The aim here is to find, among 13 crystals of space group Pm, one with a bulk modulus of 58.46 GPa to within 6.00 GPa. Each candidate gets its own PBE calculation in VASP 6.6.1, one after the other.

From previous calculations we know the volume per atom for every candidate. Here they are:

```
candidate      volume per atom (Å³)
ScAl2InN4                    12.910
Al2Ga3InP6                   21.693
ScAl2GaN4                    11.880
Pt3IrSi4                     15.088
CsK3Ag2Bi2                   39.479
AlGaSbAs                     26.890
Cs3KAg2Sb2                   41.880
In4SbAs2P                    30.409
Al2GaInSb2As2                28.240
Si5GeSn2                     24.291
RbNaH2O2                     17.198
MgZn2CdTe3Se                 30.655
Zn3CdSe2S2                   23.314
```

Among crystals of space group Pm, a larger volume per atom has mostly gone with a lower bulk modulus in earlier results, so that is our guide here.

First up is Si5GeSn2, with a bulk modulus of 66.99 GPa. Too high. Going to a larger volume per atom, we tried AlGaSbAs (26.890 Å³) and got 53.40 GPa. This crystal meets the target of 58.46 GPa, which completes the search.